Target: a volume per atom of 28.80 Å³ ± 0.03 Å³ for Th2Sn3Bi3 (R-3m). Runs with r2SCAN in VASP vary the strain along [0001] under uniaxial stress until the target is met. Runs are possible only at -3, -1.5, 0, +1.5 and +3 %.

The first run, at 0 %, gives 28.64 Å³. Because stretching a crystal usually gives it more volume, a value that is too low calls for a step toward +1.5 %. That run yields 28.79 Å³. The result is close enough to the target of 28.80 Å³. The search stops here.